Which of these 16 crystals of space group Amm2 comes to a formation energy of −2.4154 eV/atom, within 0.1000 eV/atom? Each is calculated in turn with PBE using CP2K. Earlier calculations give the mean nearest-neighbour distance of each candidate:

| candidate | mean nearest-neighbour distance (Å) |
|---|---|
| ZrHfS3O | 2.3268 |
| Hf2In3Au3 | 2.9319 |
| Sc3BiSe2O4 | 2.3113 |
| Ni2PdPtRu2Si3 | 2.3329 |
| CaSnSeO2 | 2.3714 |
| Ge7C | 2.2751 |
| Zr3HfO8 | 2.0688 |
| Ge7Sn | 2.5236 |
| Cd4TeSe2S | 2.6632 |
| Sr2HfTiO6 | 2.0901 |
| Ta3NbO10 | 1.8682 |
| Ti2CoNi3Si6 | 2.3606 |
| Sr2ZrTiO6 | 2.0856 |
| HfGeO3 | 1.9676 |
| Nb3CoPd2Ge3 | 2.5166 |
| VMoSi3Ge | 2.6108 |

For crystals of space group Amm2, previous calculations show a trend: the mean nearest-neighbour distance and the formation energy mostly rise together. A larger mean nearest-neighbour distance therefore suggests a higher formation energy.

The first candidate is Zr3HfO8, with a formation energy of −3.4455 eV/atom. The result is below the target. We turn to Sc3BiSe2O4, whose mean nearest-neighbour distance is larger at 2.3113 Å, and obtain −2.3648 eV/atom. This result lies within the tolerance, which identifies the crystal being searched for.